# Tuning the mean nearest-neighbour distance of Ta3NbC2N2 (P3m1) by strain along [0001] under uniaxial stress

Calculations with PBE in VASP are used to find the strain along [0001] under uniaxial stress at which the mean nearest-neighbour distance of Ta3NbC2N2 (P3m1) comes to 2.052 Å, to within 0.001 Å. Calculations are available only at -1, 0, +1 and +2 %.

The search begins at 0 %, where the result is 2.046 Å. The value obtained so far is too low. Since stretching a crystal usually moves its atoms apart, the next setting is +2 %, which gives 2.059 Å. A straight line through the two most recent results suggests the target near +0.9 %. The closest available setting is at +1 %, and there the value is 2.052 Å. This lies within the tolerance, and no further runs are required.